Finding the pressure that gives Ca5Ga2As6 (Pbam) the wanted mean nearest-neighbour distance

The goal is a mean nearest-neighbour distance of 2.6839 Å for Ca5Ga2As6 (Pbam), within 0.0010 Å. We change the pressure and calculate the mean nearest-neighbour distance with r2SCAN, using VASP 6.6.1. Pick the setting from this list: 0, 0.5, 1 and 2 GPa. Other values cannot be run.

The first run is at 0 GPa. It gives 2.6871 Å. So far the result is too high. We use a known fact here: pressure usually brings the atoms closer together. This points to 1 GPa, which gives 2.6752 Å. We draw a straight line through the last two results. It meets the target at about 0.27 GPa. We run at 0.5 GPa, the closest setting we have, and get 2.6809 Å. The target 2.6839 Å lies between the results for 0 GPa and 0.5 GPa. These two settings are neighbours. Neither result is within the tolerance. The closest is 0.5 GPa, with 2.6809 Å. A straight line between the two results reaches the target at about 0.26 GPa.